Adjusting the share of Te replaced by Se to obtain a chosen lattice parameter a for WTe2 (P6_3/mmc)

This study searches for the share of Te replaced by Se that brings the lattice parameter a of WTe2 (P6_3/mmc) to 3.4165 Å, to within 0.0100 Å, using rev-vdW-DF2 calculations in VASP. Only the settings 0, 25, 50, 75 and 100 % were available for the runs.

The search begins at 25 %, with a result of 3.4758 Å. This is too high, and a single run does not show which direction to go, so a second run is made at 75 %. It gives 3.3590 Å. A linear estimate from the last two results places the target near 50 %, so the next run is at 50 %, the closest available setting. It yields 3.4177 Å. This is within the tolerance of the target, so the search ends here.